Question: at which thickness of a film with (11-20) faces does the work function of ZrTiN2 (R-3m) reach 2.918 eV, within 0.020 eV? Calculations with r2SCAN in VASP answer it. Runs are possible only at 4.7, 6.2, 7.8 and 9.3 Å.

Starting at 9.3 Å gives 2.585 eV. The opening run took the outermost setting and fell short of the target. This leaves a single direction open. Moving to 7.8 Å gives 2.651 eV.

The last step moved toward the target but fell short, so the next run is at 6.2 Å, further on. It gives 2.792 eV. Right direction, not far enough. Next is 4.7 Å, which gives 2.912 eV. With this result inside the tolerance, the search is complete.